The task is to find the biaxial strain in the (001) plane that brings the basal-plane Drude plasma energy of IrO2 (rutile) to 4.269 eV, within 0.007 eV. Each run is a calculation with PBEsol in VASP 6.6.1. The allowed settings are -2.4, -1.2, 0, +1.2 and +2.4 %, and no others.

At 0 %, the calculation gives 4.199 eV. The value falls short of the target. We do not yet know the direction of change, so a second run is made at +1.2 %. The result is 4.151 eV. We draw a straight line through the last two results. It meets the target near −1.8 %. We run at −1.2 %, the closest setting, and get 4.229 eV. The linear estimate is −2.4 %. Of the available settings, −2.4 % is nearest. It yields 4.268 eV. The value matches the target within the tolerance. The search is complete after four runs.

The next table summarizes the runs described so far. They are listed in the order in which they were carried out.

| strain (%) | basal-plane Drude plasma energy (eV) |
|---|---|
| 0 | 4.199 |
| 1.2 | 4.151 |
| −1.2 | 4.229 |
| −2.4 | 4.268 |